The task is to find the biaxial strain in the (11-20) plane at which GeSnTeSe (R3m) has an in-plane stress of 0.6 GPa, within 0.1 GPa. Each trial is a PBE calculation in CP2K. The settings at which a run can be made are -1, -0.5, +0.5 and +1 %, and none besides.

A first calculation at -0.5 % yields -0.4 GPa.
As the current value is too low and more stretching needs more tensile stress, the search moves to +0.5 %. This gives 0.3 GPa.
A linear estimate from the last two runs puts the target at roughly +0.93 %. The nearest setting we can use is +1 %, and there the result is 0.6 GPa.
This lies within the tolerance, so we are finished after three runs.